Which of 13 crystals that contain zinc has a formation energy of −1.51 eV/atom, within 0.08 eV/atom? Candidates are calculated one by one, using PBEsol in Quantum ESPRESSO 7.5. The following table gives the known mean atomic mass for every candidate.

```
candidate,structure,mean atomic mass (u)
Zn3PbTe4,P-43m,114.22
MgZn6O7,C2/m,37.76
Zn3BeS4,P3m1,41.67
ZnAl4CdO8,Amm2,29.55
Mg2Zn3O5,I-4m2,32.47
Sc2ZnAl,P4/mmm,45.57
Mn3Zn12Fe,Im-3m,62.83
ZrZnN2,P3m1,46.15
ScZnTlC2,P-4m2,67.75
Zn3Cd2Se5,R3m,81.58
MgZn2Ag,Heusler,65.73
ZnCuTeS,R3m,72.15
ZnCd3TeSe2S,Amm2,90.03
```

Among crystals that contain zinc, a higher mean atomic mass has generally gone with a higher formation energy in earlier results, and the search is steered accordingly. Starting with Mg2Zn3O5, the formation energy comes out at −1.94 eV/atom. This is below the target, so a crystal with a higher mean atomic mass was chosen next: ZrZnN2, whose mean atomic mass is 46.15 u. It gives −1.05 eV/atom. The last two results, joined by a straight line, point to a mean atomic mass of about 39.08 u. MgZn6O7, with 37.76 u, is the closest remaining candidate and gives −1.57 eV/atom. This is the crystal sought, and the search ends after three runs.